## Search for the biaxial strain in the (001) plane that gives ZrHfO4 (P-4m2) a target mean nearest-neighbour distance

The question is at which biaxial strain in the (001) plane the mean nearest-neighbour distance of ZrHfO4 (P-4m2) reaches 2.098 Å, within 0.002 Å. Calculations with MACE-MPA-0+D3(BJ) in MACE answer it. Calculations can be performed at 0, +1.2, +2.4 and +3.6 % and at no other setting.

A first run at 0 % gives 2.074 Å. The current value is too low. It is known that stretching a crystal usually moves its atoms apart. The next setting is chosen on that basis. The run uses +1.2 %. It gives 2.085 Å. Drawing a straight line through the last two runs puts the target at about +2.6 %. The run is made at +2.4 %, as close as possible. It gives 2.097 Å. The condition is fulfilled. No further runs are needed.

The table that follows records each run of the procedure above in its order of execution.

```
strain (%)  mean nearest-neighbour distance (Å)
0                                         2.074
1.2                                       2.085
2.4                                       2.097
```